Among 12 crystals that contain arsenic, we seek one whose bulk modulus is 21.8 GPa, to within 1.0 GPa. Each candidate is calculated in turn with LAK, using VASP.

Earlier work has established the mean nearest-neighbour distance of all candidates. The values are as follows.

```
candidate	mean nearest-neighbour distance (Å)
AlInAs2 (P-4m2)	2.55
Al3As2P (I-4m2)	2.44
Al3Sb2As (P3m1)	2.60
Al2InAsP2 (P3m1)	2.45
BAs (zinc blende)	2.09
K2Ca2BiAs (P4mm)	3.20
Al4As3P (P-43m)	2.43
GaAs (zinc blende)	2.49
Mg3As2 (P-3m1)	2.67
InAs (zinc blende)	2.69
AlAs (wurtzite)	2.48
Al4Sb3As (P-43m)	2.60
```

Since earlier results for crystals that contain arsenic show that a larger mean nearest-neighbour distance mostly accompanies a lower bulk modulus, we let the mean nearest-neighbour distance guide the choice. We begin with AlAs, for which the calculation gives 72.9 GPa. The value lies above the target, which points to a crystal with a larger mean nearest-neighbour distance. For InAs, with 2.69 Å, the result is 52.5 GPa. This is too high, so a crystal with a larger mean nearest-neighbour distance is taken next: K2Ca2BiAs, with a mean nearest-neighbour distance of 3.20 Å. It gives 22.4 GPa. This meets the requirement, and the search is complete after three runs.